Searching crystals of three elements for a target refractive index

The task is to find which of 12 crystals of three elements has a refractive index of 1.56, within 0.06. The refractive index is computed with LDA in the unnamed plane-wave code, one candidate at a time.

The minimum direct gaps of the candidates, known from earlier calculations, are as follows:

<table>
<tr><th>candidate</th><th>structure</th><th>minimum direct gap (eV)</th></tr>
<tr><td>CdCN2</td><td>R-3m</td><td>2.445</td></tr>
<tr><td>GaInO3</td><td>P6_3/mmc</td><td>2.007</td></tr>
<tr><td>HfSnO4</td><td>F-43m</td><td>3.811</td></tr>
<tr><td>GaCuO2</td><td>P6_3/mmc</td><td>1.911</td></tr>
<tr><td>KNbO3</td><td>R3m</td><td>2.764</td></tr>
<tr><td>CsCaH3</td><td>cubic perovskite</td><td>2.668</td></tr>
<tr><td>SiSn3C4</td><td>P-43m</td><td>1.805</td></tr>
<tr><td>HfGeO4</td><td>F-43m</td><td>4.543</td></tr>
<tr><td>LiGaO2</td><td>P6_3/mmc</td><td>3.064</td></tr>
<tr><td>Al2AsP</td><td>R3m</td><td>2.120</td></tr>
<tr><td>BaZrO3</td><td>cubic perovskite</td><td>3.348</td></tr>
<tr><td>ScAlN2</td><td>R-3m</td><td>2.453</td></tr>
</table>

Among crystals of three elements, a larger minimum direct gap has mostly gone with a lower refractive index in earlier results, and this guides which candidate to try next.

First up is GaInO3, with a calculated refractive index of 2.12. Since the value is too high, the next choice is LiGaO2, whose minimum direct gap of 3.064 eV is larger. It yields 1.89. That is above the target, so the next candidate should have a larger minimum direct gap: HfSnO4, whose minimum direct gap is 3.811 eV. It gives 1.52. That result is within the tolerance, so this crystal is the one sought.